## Using the biaxial strain in the (001) plane to bring the density of GaSb (zinc blende) to a wanted value

For GaSb (zinc blende), we look for the biaxial strain in the (001) plane at which the density comes to 5.73 g/cm³, allowing a deviation of 0.01 g/cm³. Each run uses PBEsol in VASP 6.6.1. Calculations are available only at the following settings: -3.6, -2.4, -1.2 and 0 %.

To start, we try 0 %, which gives 5.57 g/cm³. So far the result is too low. We know that stretching a crystal usually lowers its density. Following that, the next run uses −1.2 % and yields 5.65 g/cm³.

Next, a straight line through the two latest points suggests about −2.4 %. The nearest available choice, −2.4 %, yields 5.73 g/cm³. That value lies close enough to the target of 5.73 g/cm³, and the search stops after three runs.